We want a volume per atom of 27.536 Å³ for InSb (P4/mmm), within 0.040 Å³. The setting to change is the pressure. All runs are PBEsol calculations in VASP. The choice is limited to 0, 0.5, 1 and 1.5 GPa. A run at a setting in between is not possible.

We start at 0 GPa. The result is 28.071 Å³. With the value too high, and knowing that pressure lowers the volume per atom, we choose 0.5 GPa. This run gives 27.803 Å³. A linear estimate puts the target at about 1.00 GPa. We choose the nearest setting, 1 GPa. The run gives 27.545 Å³. It is within the tolerance. So three runs were enough to reach the target.